Al2CoNi2Ge (P4mm): density as controlled by strain along [110] under uniaxial stress

The question addressed here is what strain along [110] under uniaxial stress gives Al2CoNi2Ge (P4mm) a density of 6.892 g/cm³, to within 0.005 g/cm³. Each step is a calculation with PBE, carried out in VASP 6.6.1. The available settings are limited to -2.4, -1.2, 0, +1.2 and +2.4 %.

A first calculation at 0 % returns 6.864 g/cm³. It is known that stretching a crystal usually lowers its density. As the value at this point was too low, −1.2 % was chosen next and returned 6.889 g/cm³. As this is close enough to the target of 6.892 g/cm³, no further runs were needed.